## Search over strain along [010] under uniaxial stress for the density of TiTa2Si6 (C222)

At which strain along [010] under uniaxial stress does the density of TiTa2Si6 (C222) reach 7.47 g/cm³, within 0.01 g/cm³? Calculations with PBE in VASP answer this. Values are available at -3, -2, -1 and 0 %. Other settings have no entries.

Run 1 is at −1 %. The result is 7.41 g/cm³. The last value was too low. It is known that stretching a crystal usually lowers its density. The next run therefore uses −2 %, and the result is 7.47 g/cm³. This is within the tolerance. The search ends here.